Setting the minimum direct gap of CaSe (rock salt) by varying the pressure

The question is which pressure gives CaSe (rock salt) a minimum direct gap of 3.91 eV, with a tolerance of 0.01 eV. HSE06 calculations in PySCF settle it. The structures used here had earlier been relaxed with PBEsol. Only the settings 0, 1.5, 3 and 6 GPa are available for calculation, and no values in between can be run.

The search begins at 0 GPa, with a result of 4.09 eV. The first run used the setting at one end of the range, and its result was too high. Only settings on one side remain, so the next run used 1.5 GPa, which gave 4.05 eV.

By a straight line through the last two runs, the target lies at about 6.7 GPa. Taking the nearest setting, 6 GPa, the result is 3.90 eV. This is within the tolerance. The search is complete after three runs.